# A search among crystals that contain molybdenum for a given density of states near the Fermi level

The search covers 14 crystals that contain molybdenum, with a target density of states near the Fermi level of 0.756 states/eV per atom and a tolerance of 0.030 states/eV per atom. The density of states near the Fermi level of one candidate at a time is calculated with LDA in GPAW.

For each candidate, the mean nearest-neighbour distance from previous calculations is given in the table below.

```
candidate,mean nearest-neighbour distance (Å)
Mo3Si (Pm-3n),2.4845
ReMoS4 (P-6m2),2.3754
Ti2NiMo (Heusler),2.6064
WMoSiC (Pmm2),2.2584
TiNbMo2 (P2/m),2.6756
TaMoSe2S2 (P3m1),2.4520
AlGaMo6 (Pm-3),2.5119
ZrTiMo2Si4 (Pmm2),2.5583
MoB2 (P6/mmm),1.9443
IrMo (WC type),2.7074
TiTaMo2 (Pmmm),2.6717
NbWMo2 (Cmmm),2.6933
NiMo3 (Cu3Au type),2.6845
AlMo6Si (Pm-3),2.4860
```

As a guide, earlier data on crystals that contain molybdenum show that the density of states near the Fermi level is mostly higher for those whose mean nearest-neighbour distance is larger. The calculation for MoB2, chosen first, gives a density of states near the Fermi level of 0.471 states/eV per atom. The result is too low. The next candidate, WMoSiC, has a larger mean nearest-neighbour distance (2.2584 Å) and gives 0.457 states/eV per atom. With WMoSiC, the result moved away from the target instead of toward it. The mean nearest-neighbour distance evidently does not account for everything, and the search continues. Since the value falls short of the target, a crystal with a larger mean nearest-neighbour distance is chosen next. This is AlGaMo6, at 2.5119 Å, which gives 0.422 states/eV per atom. Against the rule of thumb, AlGaMo6 moved the result away from the target. The mean nearest-neighbour distance is therefore not the only factor, and the search goes on. With the result too low, the search turns to a larger mean nearest-neighbour distance. IrMo, with 2.7074 Å, gives 0.752 states/eV per atom. This lies inside the tolerance, which identifies this crystal as the one sought.